For SiO2 (P3_221), the biaxial strain in the (0001) plane is varied until the band gap is 7.73 eV within 0.01 eV. Each run is an HSE06 calculation in VASP. The crystal structures had been relaxed with PBEsol before these calculations. We can run at -1, -0.5, 0, +0.5 and +1 %, nothing in between.

A first calculation at -1 % yields 7.75 eV. Result too high at the extreme setting used first. Only one side is left to try, starting with -0.5 %: 7.72 eV. Target reached within the tolerance after two runs, so no further runs are needed. An interpolation between runs puts exactly 7.73 eV at about -0.667 %.